### Adjusting biaxial strain in the (001) plane to reach a chosen volume per atom in Al2SiGeO7 (Cm)

For Al2SiGeO7 (Cm), I searched for the biaxial strain in the (001) plane that brings the volume per atom to 10.914 Å³ ± 0.010 Å³. All runs used PBE in the unnamed code. Only the settings -0.5, 0, +0.5 and +1 % are open to me for calculations.

I began with a run at 0 %, which gave 10.780 Å³. So far the result is too low. It is known that stretching a crystal usually gives it more volume. On that basis I continued with +0.5 %, which gave 10.846 Å³. From a straight line through the last two runs I expected the target near +1.02 %. The run at +1 %, the nearest setting, gave 10.913 Å³. The result lies within the tolerance of the target, so no further runs are needed.